Among 14 crystals that contain aluminium, the aim was to find one whose minimum direct gap is 1.597 eV, give or take 0.100 eV. Each candidate was calculated in turn with PBEsol, using VASP 6.6.1. The table below gives the formation energy for each candidate, taken from earlier calculations.

| candidate | formation energy (eV/atom) |
|---|---|
| AlGa2Sb3 (Imm2) | −0.113 |
| AlGa2SbAs2 (I-4m2) | −0.263 |
| ScAl3In4N8 (Pm) | −0.710 |
| Sc3Al2GaN6 (Amm2) | −1.429 |
| AlGa2SbAs2 (Cm) | −0.253 |
| Al5GaSb6 (Pm) | −0.110 |
| ScAl2B5N8 (Cm) | −1.001 |
| Mg2Sc2AlGaO8 (Pm) | −2.996 |
| YAlN2 (Pm) | −1.404 |
| Al5SbAs2P2 (R3m) | −0.382 |
| Mg2AlTlBr8 (Cmmm) | −1.247 |
| YScAl2O6 (P2_1/c) | −3.185 |
| InAlSb2 (Pmn2_1) | −0.074 |
| Al4CdSnO8 (C2/m) | −2.225 |

I chose candidates with one trend in mind: in earlier results for crystals that contain aluminium, those with a higher formation energy tend to have a smaller minimum direct gap.

The search began with YAlN2, giving 0.939 eV. Being below the target, this pointed towards a lower formation energy, so I took Al4CdSnO8 next, with a formation energy of −2.225 eV/atom, and got 1.296 eV. A straight line through the last two results puts the target at a formation energy of about −2.917 eV/atom. Of those left, Mg2Sc2AlGaO8 comes nearest with −2.996 eV/atom, and it gave 3.676 eV. I've come to the end of the search without finding a match. Going by the results so far and the rule we've been searching by, the crystal we want should have a formation energy between −2.996 eV/atom and −2.225 eV/atom, but none of the candidates I haven't yet tried falls in that range. Over three runs in all, the nearest I got was Al4CdSnO8, at 1.296 eV.